We require a crystal, from 9 crystals of space group R-3m, whose longitudinal speed of sound is 3.2 km/s (tolerance 0.2 km/s). Each candidate is calculated in turn with UPET 0.3.1 at the PET-OMAD-S level.

The mean atomic mass of each candidate is already known and is listed below.

| candidate | mean atomic mass (u) |
|---|---|
| YSc3Sb4 | 88.85 |
| Pb2TeS | 143.51 |
| BaTiF6 | 37.40 |
| YSc3As4 | 65.43 |
| RbLuTe2 | 128.91 |
| ZnB12C2 | 14.61 |
| Hf4TaC5 | 95.50 |
| V2AlC | 35.22 |
| YSc3P4 | 43.46 |

The selection draws on earlier results for crystals of space group R-3m, in which a higher mean atomic mass has mostly been accompanied by a lower longitudinal speed of sound. BaTiF6 was calculated first and gives 4.4 km/s. The value exceeds the target. We therefore moved to YSc3As4, whose mean atomic mass is higher at 65.43 u, and obtained 5.4 km/s. YSc3As4 departs from the rule of thumb, its result lying further from the target, so the mean atomic mass alone is an imperfect guide. Since the value is too high, the search moves to a higher mean atomic mass and takes Hf4TaC5 (95.50 u), which yields 6.0 km/s. The result for Hf4TaC5 moved away from the target, contrary to the rule of thumb, so the mean atomic mass is not the only factor at work. Being too high, this points towards a higher mean atomic mass. The candidate Pb2TeS, with a mean atomic mass of 143.51 u, gives 3.1 km/s. This is the crystal sought, and the search ends after four runs.